## Finding the share of N replaced by P that gives YAl3N4 (Cm) a target effective electron mass

We ask at which share of N replaced by P the effective electron mass of YAl3N4 (Cm) reaches 0.492 mₑ, within 0.010 mₑ. We answer this with PBE calculations in GPAW. Calculations are available only at 25, 50, 75 and 100 %.

We begin with 25 %, which gives 0.342 mₑ. At the edge of the available range, the first setting gives a value below the target. The search is thus restricted to one side. Setting 50 % is tried next and yields 0.351 mₑ. The previous step helped but did not reach the target. We extend to 75 %, which gives 0.489 mₑ. This is within the tolerance, so no further run is needed.